Search over strain along [1-100] under uniaxial stress for a target band gap in W3MoTeSe7 (P3m1)

We search for the strain along [1-100] under uniaxial stress at which the band gap of W3MoTeSe7 (P3m1) reaches 0.490 eV within 0.010 eV, using LDA calculations in SIESTA. A preceding relaxation with rev-vdW-DF2 provides the crystal structures used here. The available settings are limited to 0, +1, +2 and +3 %.

Our starting point is 0 %, with a result of 0.690 eV. Since the first run starts from the edge of the range and gives too high a value, the search can only move one way. The run with +2 % follows and gives 0.569 eV. From a straight line through the two most recent runs, the target lies at roughly +3.3 %. At +3 %, the closest available setting, we find 0.493 eV. The search therefore ends after three runs, since the result falls within the tolerance.